Tuning the band gap of CsAu (CsCl type) by pressure

At what pressure does the band gap of CsAu (CsCl type) reach 0.839 eV, within 0.010 eV? Calculations with LDA in Elk 10.4.9 were used to find out. The geometries used here come from an earlier relaxation with r2SCAN, not with the method that produced the tabulated values. Calculations are available only at the following settings: 0, 1, 2 and 4 GPa.

The first run, at 0 GPa, gives 0.917 eV. The first run sat at one end of the available settings and its value came out too high. That leaves only the settings on one side, so the next run uses 2 GPa, which gives 0.773 eV. A straight line through the last two runs reaches the target at about 1.1 GPa. The nearest available setting is 1 GPa, which gives 0.836 eV. This is within the tolerance of the target, so the search stops here after three runs.